The question considered here is at which strain along [111] under uniaxial stress the mean nearest-neighbour distance of BaSrTi2O6 (Fm-3m) reaches 2.1092 Å, to within 0.0010 Å. It is answered by calculations with PBEsol in GPAW 26.7.0. Calculations can be performed only at the following settings: -4.5, -3, -1.5 and 0 %.

The search begins at 0 %, where the value obtained is 2.1345 Å. The next run uses −1.5 % and gives 2.1255 Å. This setting was chosen because the value so far was too high, and stretching a crystal usually moves its atoms apart. According to a straight line through the last two points, the target lies at about −4.2 %. Of the available settings, −4.5 % is nearest. It yields 2.1086 Å. The deviation from the target is within the tolerance, and the search ends here.